This section determines the strain along [010] under uniaxial stress at which the volume per atom of SnSeS (Cc) reaches 30.22 Å³, within 0.03 Å³. The question is answered by calculations with r2SCAN in GPAW. Only the settings -1.6, -0.8, 0, +0.8 and +1.6 % are accessible to calculation.

At 0 %, the first run produces a value of 30.51 Å³. The result so far is too high. The relation that stretching a crystal usually gives it more volume determines the side on which the search continues, and the calculation at -0.8 % yields 30.37 Å³. A straight line through the last two runs reaches the target at about -1.66 %. The nearest available setting is -1.6 %, which gives 30.23 Å³. With this result the target of 30.22 Å³ is met within the tolerance, and the search is complete.

The table that follows lists each run in the order in which it was made.

| strain (%) | volume per atom (Å³) |
|---|---|
| 0 | 30.51 |
| -0.8 | 30.37 |
| -1.6 | 30.23 |